I searched 9 crystals that contain zirconium for a formation energy of -0.27 eV/atom, with a tolerance of 0.05 eV/atom, calculating one candidate at a time with PET-OMAD-S in UPET 0.3.1.

The table below lists the mean nearest-neighbour distance of every candidate, as known from earlier calculations.

```
candidate          mean nearest-neighbour distance (Å)
Zr2Ga (I4/mcm)                                   2.799
ZrTiNb2Si4 (Pmm2)                                2.596
Zr3Al (P6_3/mmc)                                 2.993
ZrHfAlN3 (I4mm)                                  2.109
ZrC (P6_3mc)                                     2.212
Zr3Hf3N4 (C2/m)                                  2.248
ZrTi2B6 (R-3m)                                   1.980
Zr2Hf5C7 (I4/mmm)                                2.305
Zr4Al2CN (P-3m1)                                 2.440
```

For crystals that contain zirconium, earlier results show that those with a larger mean nearest-neighbour distance mostly have a higher formation energy, so I used that to guide the choice.

The first candidate is Zr4Al2CN, and its formation energy comes out as -0.97 eV/atom.

To bring the value up, Zr2Ga is chosen for its larger mean nearest-neighbour distance (2.799 Å). Result: -0.50 eV/atom.

Fitting a straight line to the last two results, the target should be at a mean nearest-neighbour distance of roughly 2.975 Å. The closest remaining candidate is Zr3Al (2.993 Å), which gives -0.29 eV/atom.

This is the one, and the search ends here.